At which pressure does the lattice parameter c of AlIn3B2N6 (Cm) come to 7.2742 Å, within 0.0070 Å? Calculations with SevenNet-l3i5 in SevenNet answer this. The data set covers 0, 2.5, 5 and 10 GPa and no intermediate settings.

First, at 10 GPa: 7.1402 Å. So far the result is too low, and pressure usually shortens the lattice parameters. This points to 2.5 GPa as the next setting. It gives 7.2403 Å.

A straight line through the last two runs reaches the target at about 0.0 GPa. The nearest available setting is 0 GPa, which gives 7.2730 Å. That result is close enough to 7.2742 Å, and the search stops after three runs.